Using PBEsol in GPAW, the maximum atomic spin moment is calculated for candidates from 13 crystals of space group Pmm2 that contain palladium in turn until one lies within 0.10 μB of 3.21 μB.

The following values of the density of states near the Fermi level come from earlier calculations on the candidates.

| candidate | DOS within 0.2 eV of the Fermi level (states/eV per atom) |
|---|---|
| Ti2AgPd | 1.18 |
| CoNiPd2 | 1.04 |
| NiPd2Rh | 1.70 |
| MnCoCu5Pd | 0.62 |
| MnCoNiPd | 0.89 |
| Ni2PdPt | 1.71 |
| Co6CuPd | 0.96 |
| FeNi2Pd | 0.76 |
| Fe2Ni2PdPt3 | 0.89 |
| Co2Ni3Pd2Pt | 1.42 |
| Fe2Co2Ni3Pd | 0.74 |
| FeCo6Pd | 0.92 |
| MnCoNi5Pd | 1.38 |

The candidates are crystals of space group Pmm2 that contain palladium. For such crystals of space group Pmm2 that contain palladium, earlier results link a higher density of states near the Fermi level with a smaller maximum atomic spin moment in most cases. The choice relies on this link. The search starts with Co2Ni3Pd2Pt, which gives 1.87 μB. To bring the value up, Co6CuPd is calculated next, with a lower density of states near the Fermi level of 0.96 states/eV per atom. It yields 1.69 μB. Against the trend, Co6CuPd moves the result away from the target. The search continues, with density of states near the Fermi level treated as a guide rather than a rule. To bring the value up, MnCoCu5Pd is calculated next, with a lower density of states near the Fermi level of 0.62 states/eV per atom. It yields 3.15 μB. With this result the target of 3.21 μB is met, and the search stops after three runs.